# Crystals of two elements screened by band gap

We look for a band gap of 2.93 eV, within 0.10 eV, among 13 crystals of two elements. The band gap is calculated with r2SCAN+D3(BJ) in VASP 6.6.1, one candidate at a time. The crystal structures were relaxed beforehand with a different method, PBEsol.

Here is the mean atomic mass of each candidate. These values are already known.

```
candidate,structure,mean atomic mass (u)
Li2Te,antifluorite,47.16
InBi,P4/nmm,161.90
InSi,rock salt,71.45
CdTe,zinc blende,120.00
Ga2O3,R-3c,37.49
SnO2,P2_13,50.24
Ge9Sn,Imm2,77.24
Ag2F,CdI2 type,78.25
ZnTe,P6_3mc,96.49
SiO2,P3_221,20.03
Ag2O,Pn-3m,77.25
GdP,rock salt,94.11
SnS2,I-42d,60.94
```

To choose, we use what earlier results show for crystals of two elements. Those with a higher mean atomic mass mostly have a smaller band gap.

The first candidate is InSi. Its band gap comes out as 0.00 eV.

That is too low. So next we pick a crystal with a lower mean atomic mass: SiO2, at 20.03 u. It gives 6.46 eV.

Using a straight line through the last two results, we aim for a mean atomic mass near 48.13 u. The best match left is Li2Te, at 47.16 u. It gives 2.88 eV.

This is the crystal we were looking for.